Using PBEsol in FLEUR, I calculated the band gap for one candidate at a time, to find which of 10 crystals that contain lutetium reaches 3.408 eV within 0.100 eV. The structures were not relaxed in these calculations but had been relaxed with PBE before.

Each candidate's mean atomic mass, known in advance, is given below:

| candidate | structure | mean atomic mass (u) |
|---|---|---|
| K2LuAgCl6 | Fm-3m | 57.37 |
| NaLuO2 | R-3m | 57.49 |
| LuAlGa2O6 | R3 | 43.74 |
| LuYN2 | P4/mmm | 72.97 |
| LuSc2N3 | Immm | 51.15 |
| LiLuO2 | R-3m | 53.48 |
| LuMn6Ge2Sn4 | P6/mmm | 86.52 |
| LuTaN2F2 | P-4m2 | 70.32 |
| LuAl2GaO6 | R3 | 39.47 |
| LaLuTl2S4 | C2/m | 106.36 |

Earlier results for crystals that contain lutetium show that those with a higher mean atomic mass mostly have a smaller band gap. I used this to guide the choice of candidates. The first calculation, for LiLuO2, gave 4.104 eV. As the value was too high, I moved to NaLuO2, whose mean atomic mass of 57.49 u is higher. It gave 3.457 eV. This is the crystal sought. The search took two runs in total.